The task is to find, among 12 crystals that contain sulfur, a crystal with a band gap of 2.33 eV. The tolerance is 0.10 eV. The calculations use HSE06@PBE in GPAW 26.7.0, one candidate at a time. The structures used here were not relaxed with the same method. Their relaxation had been done with PBEsol. The table below lists the mean atomic mass of each candidate. These values are already known.

| candidate | mean atomic mass (u) |
|---|---|
| ZnBeS2 (P3m1) | 35 |
| PbSnS2 (R-3m) | 98 |
| Na3SbS3 (R3c) | 41 |
| NaLaS2 (R-3m) | 57 |
| Cd6TeSe3S2 (P31m) | 92 |
| CdGePbS4 (I-4) | 74 |
| K2H2SO (Pm) | 21 |
| CsKS3 (Cmc2_1) | 54 |
| Zn6Te3SeS2 (P31m) | 77 |
| Si2SnS2O4 (P1) | 34 |
| CsAg2PS4 (I-42m) | 63 |
| BeS (NiAs type) | 21 |

We use a rule from earlier results for crystals that contain sulfur. In these crystals, the band gap mostly falls as the mean atomic mass rises. So a higher mean atomic mass points to a smaller band gap.

The first crystal tried is PbSnS2. The result is 0.00 eV. The result is too low. The search moves to a lower mean atomic mass. The next candidate is CsKS3, at 54 u. It yields 2.48 eV. A linear estimate suggests a mean atomic mass of about 57 u. No remaining candidate is closer to this than NaLaS2, at 57 u. The calculation gives 3.55 eV. Against the rule of thumb, NaLaS2 moved the value away from the target. The mean atomic mass is therefore not the only thing that matters. The search proceeds. Since the result is too high, the next candidate has a higher mean atomic mass. It is Zn6Te3SeS2, whose mean atomic mass is 77 u. The calculation gives 1.19 eV. Drawing a straight line through the two latest results gives a mean atomic mass of about 67 u. The nearest candidate left is CsAg2PS4, with a mean atomic mass of 63 u. Its result is 2.33 eV. The result lies within the tolerance. So this is the crystal sought.